At which shear strain between [110] and [001] does the mean nearest-neighbour distance of Ni3Si (Cu3Au type) reach 2.4192 Å? A deviation of 0.0020 Å is allowed. The runs use r2SCAN in the unnamed plane-wave code. The settings at which a calculation may be performed are restricted to 0, +1.2, +2.4 and +3.6 %.

The first run is at 0 %. It gives 2.4498 Å. An end setting was tried first, and the value was too high. The remaining settings all lie on one side of it. Next comes +2.4 %, which gives 2.4290 Å. Draw a straight line through the last two results. It meets the target near +3.5 %. The closest setting is +3.6 %, which gives 2.4187 Å. The target is 2.4192 Å, and this is within the tolerance. We stop here.